Which of 12 crystals that contain arsenic has a mean nearest-neighbour distance of 2.65 Å, to within 0.02 Å? To answer this, the mean nearest-neighbour distance is calculated candidate by candidate with r2SCAN+D3(BJ)-ATM, using the unnamed plane-wave code.

Already available for every candidate is the mean atomic mass, listed in the following table.

| candidate | structure | mean atomic mass (u) |
|---|---|---|
| Ga3InAsN3 | Amm2 | 55 |
| Al4GaSbAs4 | R3m | 60 |
| AlIn5Sb4As2 | Cm | 103 |
| InAs | zinc blende | 95 |
| Ga3As2N | I-4m2 | 62 |
| Ga3AsP2 | Imm2 | 58 |
| MgGeAs2 | I-42d | 62 |
| ZnAlAsSe | R3m | 62 |
| GaAs | wurtzite | 72 |
| Sc5As4Se | I4/m | 60 |
| In4AsP3 | P3m1 | 78 |
| Al2InBAs4 | R3m | 60 |

Since earlier results for crystals that contain arsenic show a larger mean nearest-neighbour distance mostly accompanying a higher mean atomic mass, this relation serves as a guide in the search.

The calculation for MgGeAs2, the first candidate, yields 2.47 Å.

Since the result lies below the target, we turn to a crystal with a higher mean atomic mass, namely GaAs at 72 u. It gives 2.44 Å.

Contrary to the guiding rule, GaAs moved the result away from the target, indicating that more than the mean atomic mass is involved. We continue with the remaining candidates. Because the last result is too low, we move to InAs, whose mean atomic mass of 95 u is higher. The calculation yields 2.63 Å.

This lies within the tolerance around the target of 2.65 Å, so this crystal is the one sought, found after three runs.